# Finding the pressure that sets the volume per atom of CoSn (P6/mmm)

Here the pressure is varied until the volume per atom of CoSn (P6/mmm) lies within 0.08 Å³ of 15.91 Å³. Every run uses PBEsol and the program VASP. It should be borne in mind that the computations are limited to 0, 5, 10 and 20 GPa.

The opening run is made at 0 GPa, and it returns 16.39 Å³. Our value is too high at this stage. Since pressure lowers the volume per atom, the next setting to try is 10 GPa, and it gives 15.44 Å³. From a linear estimate, about 5.1 GPa should hit the target. The closest available setting is 5 GPa, and its result is 15.88 Å³. We are within the tolerance, so the search is complete.